At what share of As replaced by P does the mean nearest-neighbour distance of AlAs (zinc blende) reach 2.3960 Å, to within 0.0050 Å? We answer this with calculations using PBEsol in Quantum ESPRESSO. The choice is restricted to 0, 25, 50, 75 and 100 %, since these are the only settings at which a run can be made.

Starting at 100 %, we find 2.3675 Å.

Starting at an end of the range gave a value that was too low. That leaves a single direction to search in, and the next choice is 75 %. It yields 2.3832 Å.

A linear estimate from the last two runs puts the target near 55 %. The nearest setting we can use is 50 %, and it gives 2.3987 Å.

The run at 50 %, with 2.3987 Å, meets the target, and we stop after three runs.

To keep track of the procedure, the table below shows every run in turn, from the first to the last.

```
share replaced (%)  mean nearest-neighbour distance (Å)
100                                              2.3675
75                                               2.3832
50                                               2.3987
```